# Workflow record: density of Al5CuW2 (P4/mmm) controlled by biaxial strain in the (110) plane

The aim was to find the biaxial strain in the (110) plane at which the density of Al5CuW2 (P4/mmm) reached 8.00 g/cm³, within 0.02 g/cm³. Calculations with PET-MAD-S 1.6 in UPET 0.3.1 were used to answer this. The set of settings at which runs could be made was restricted to -1.6, -0.8, 0, +0.8 and +1.6 %.

The search began at 0 %, which gave 8.10 g/cm³. Because stretching a crystal usually lowers its density, a result that was too high indicated which side to search next. The workflow ran +0.8 % and obtained 7.99 g/cm³. The result lay close enough to the target of 8.00 g/cm³, so the search stopped here.